Target: a density of 8.174 g/cm³ for ZrTiPb2O6 (P4/mmm), within 0.020 g/cm³, reached by adjusting the pressure. Each run is a PBE calculation in VASP 6.6.1. Calculations are possible at 0, 2.5, 5, 7.5 and 10 GPa and at no other setting.

The first run is made at 10 GPa. Result: 8.388 g/cm³.
So far the result is too high. It is known that pressure raises the density. The next setting was therefore 7.5 GPa, which gave 8.284 g/cm³.
A straight line through the last two runs reaches the target at about 4.9 GPa. The nearest available setting, 5 GPa, gives 8.177 g/cm³.
The target is reached within the tolerance, and the search is stopped.